You wanted to know at which pressure ReO3 (ReO3 type) has a mean nearest-neighbour distance of 1.8619 Å, to within 0.0020 Å. I ran SevenNet-0 in SevenNet at several settings to find out. Keep in mind that the calculations can only be done at 0, 5, 10, 15 and 20 GPa.

The run at 0 GPa came first, with 1.8964 Å. With the current value too high, and given that pressure usually brings the atoms closer together, the sensible next step was 10 GPa. It produced 1.8720 Å.

A linear estimate from the last two runs gives about 14.1 GPa. Running at 15 GPa, the nearest setting available, gave 1.8616 Å. That was close enough, so the search ended after three runs.